Using PBE in GPAW 26.7.0, runs at several settings of the biaxial strain in the (110) plane are made until the mean nearest-neighbour distance of Nb5Ge3 (I4/mcm) lies within 0.0030 Å of 2.6231 Å. The available settings are limited to -4.5, -3, -1.5 and 0 %.

The first run, at -3 %, gives 2.6010 Å. So far the value is too low. The next setting, 0 %, is chosen on the side indicated by the fact that stretching a crystal usually moves its atoms apart, and it gives 2.6397 Å. A straight line through the two latest runs meets the target at roughly -1.3 %. The next run is therefore at -1.5 %, the nearest available setting, giving 2.6218 Å. The target value 2.6231 Å is reached within the tolerance, which ends the search.